Target: a mean nearest-neighbour distance of 1.9907 Å, within 0.0200 Å. The candidates are 10 crystals that contain tantalum. We run r2SCAN calculations in VASP 6.6.1, one crystal after another.

We list the mean atomic mass of each candidate, which is already known.

```
candidate   structure  mean atomic mass (u)
Zr2TiTaN2        Amm2                    73
NaLiTa2Se6       Amm2                    87
Ba2TaPO6       P4/mmm                    58
TaNbO4         Pmn2_1                    56
TaNbO4           Cmmm                    56
TaFePb2O6        Pmm2                    75
Sr2HfTaO6        I4/m                    63
TaNb5As6        P-6m2                    91
Ta4NbVN6           P3                    79
TaNb2CO2           Cm                    68
```

Among crystals that contain tantalum, a higher mean atomic mass mostly goes with a larger mean nearest-neighbour distance. This comes from earlier results. It helps us pick the next candidate.

For Zr2TiTaN2, the first candidate, we get 2.1539 Å. Too high. We move to a lower mean atomic mass and try Sr2HfTaO6 (63 u). The result is 2.1536 Å. Above target. The next choice is TaNbO4 (Pmn2_1), with a lower mean atomic mass of 56 u. Its result is 1.9912 Å. This is the crystal the search was after. It took three runs to find it.